**A target lattice parameter a among crystals of space group Imm2 that contain phosphorus**

There are 13 crystals of space group Imm2 that contain phosphorus to choose from. We want a lattice parameter a of 4.011 Å, with a tolerance of 0.040 Å. Quantum ESPRESSO 7.5 computes one candidate at a time with PBE. We already know the mean atomic mass of every candidate. The table lists these values.

```
candidate   mean atomic mass (u)
AlGa3InP5                     51
Ga2In3As4P                    81
In5AsP4                       77
B3SbP2                        36
Ga3SbP2                       65
Al3As2P                       44
AlGa2As2P                     58
AlIn4P5                       64
Nb2AsP                        73
TaVP2                         73
In7AsP6                       76
TiNbP2                        51
Al5As2P3                      38
```

We limit the rule to crystals of space group Imm2 that contain phosphorus. For these, earlier results show that a higher mean atomic mass mostly means a larger lattice parameter a. The next candidate is chosen accordingly.

The first candidate is In5AsP4. Its lattice parameter a comes out as 4.245 Å.

The value is too high. We choose Ga3SbP2, whose mean atomic mass is lower, at 65 u. It returns 4.060 Å.

Draw a straight line through the last two points. It meets the target near a mean atomic mass of 62 u. AlIn4P5 is closest, at 64 u, and yields 4.143 Å.

AlIn4P5 did not behave as expected. Its value moved away from the target. The mean atomic mass alone does not decide the result. We continue. Since the result was too high, the next candidate was chosen with a lower mean atomic mass. This was AlGa2As2P (58 u), which gave 4.003 Å.

The result meets 4.011 Å. So this crystal is the answer.